Among 9 crystals that contain nitrogen, one is sought whose minimum direct gap lies within 0.10 eV of 4.68 eV. Candidates are calculated one after the other, using PBE+D3 in SIESTA. All calculations start from structures that had been relaxed with PBEsol. Each candidate is listed below with its mean atomic mass, which is already known.

| candidate | structure | mean atomic mass (u) |
|---|---|---|
| Si3N4 | P6_3/m | 20.0 |
| Si3N4 | P31c | 20.0 |
| Si3GeSn2N8 | Pm | 36.2 |
| Ge2SiN4 | P2_1/m | 32.8 |
| Al3GaIn2N6 | Cm | 38.7 |
| MgSiN2 | Pna2_1 | 20.1 |
| Ge2N2O | Cmc2_1 | 37.9 |
| MgGeN2 | Pna2_1 | 31.2 |
| AlGaInN3 | P2_1 | 42.3 |

Earlier data on crystals that contain nitrogen link the mean atomic mass to the minimum direct gap. A higher mean atomic mass there mostly means a smaller minimum direct gap. This directs the search.

The search starts with Ge2N2O. The result is 2.84 eV. Below the target. The search turns to MgSiN2, whose mean atomic mass is 20.1 u, a lower value. Its result is 4.64 eV. This crystal is the match. The search took two runs.